This problem asks for the biaxial strain in the (001) plane that brings the mean nearest-neighbour distance of Si3Ge5Sn2 (I-4m2) to 2.489 Å, within 0.002 Å. Each run is a GFN1-xTB calculation in tblite. Only the settings -2.4, -1.2, 0, +1.2 and +2.4 % are available for the runs.

The first run, at +1.2 %, gives 2.497 Å. It is known that stretching a crystal usually moves its atoms apart. As the value so far is too high, the next setting lies on the side this indicates, and the run at 0 % gives 2.488 Å. This is within the tolerance, and the search ends here.